The task is to find the pressure at which Ru (hcp) has a volume per atom of 13.18 Å³, within 0.01 Å³. The runs use PBEsol in ABINIT. Runs can be made only at 0, 2, 4 and 8 GPa. Settings in between cannot be run.

The search begins at 0 GPa, with a result of 13.34 Å³. Because pressure lowers the volume per atom and the current value is too high, the next setting to try is 2 GPa. This yields 13.26 Å³. Draw a straight line through the last two results. It meets the target at roughly 4.0 GPa. Next run: 4 GPa, giving 13.19 Å³. This lies within the tolerance. The search ends.